**The change in volume per atom of HfTiPb2O6 (P4mm) as a function of pressure**

The question here is which pressure gives HfTiPb2O6 (P4mm) a change in volume per atom of −11.60 %, within 0.40 %, and we settled it with PET-OMat-S calculations in UPET 0.3.1. The available runs are restricted to 5, 10, 15 and 20 GPa, and intermediate settings were not computed.

At 10 GPa, the starting point, the result is −7.12 %. As the result is too high and the direction is not yet known, a second run at 20 GPa followed, giving −11.56 %. This lies within the tolerance around the target of −11.60 %, so the search ends after two runs.